Here we search for the pressure that brings the Fermi velocity of AlCo (CsCl type) to 3.065 ×10⁵ m/s, to within 0.010 ×10⁵ m/s. Each trial is a calculation with PBEsol in VASP. Only 0, 3, 6 and 12 GPa are available as settings for the runs, and any answer must be chosen from among them.

The first run is made at 0 GPa and gives a value of 2.956 ×10⁵ m/s. Since the first run sat at the edge of the available settings and its value was too low, all remaining candidates lie on one side. Of these, 3 GPa comes next, and it gives 3.012 ×10⁵ m/s. If we draw a straight line through the two most recent results, it meets the target near 5.8 GPa. We therefore run at 6 GPa, the closest available setting, and get 3.067 ×10⁵ m/s. This is close enough to 3.065 ×10⁵ m/s to count as a match, so no further runs are needed. In total we made three runs.